# Finding the biaxial strain in the (001) plane that gives Ge (P4_32_12) a chosen minimum direct gap

We want the minimum direct gap of Ge (P4_32_12) to come to 0.458 eV, give or take 0.006 eV, by changing the biaxial strain in the (001) plane. Each run is a calculation with optB88-vdW in SIESTA 5.4.2. A relaxation with HSE06 preceded these calculations and provided the crystal structures. Only the following settings are available for runs: -0.5, 0, +0.5 and +1 %.

Starting at 0 %, we find 0.445 eV. The first value lies below the target. To learn which way to move, we add a run at -0.5 %, giving 0.473 eV. No setting meets the target of 0.458 eV. Its value lies between the results for the neighbouring settings -0.5 % and 0 %, but both miss the tolerance. The nearer one is 0 %, which gives 0.445 eV. Interpolating linearly between them, the target would be reached at about -0.23 %.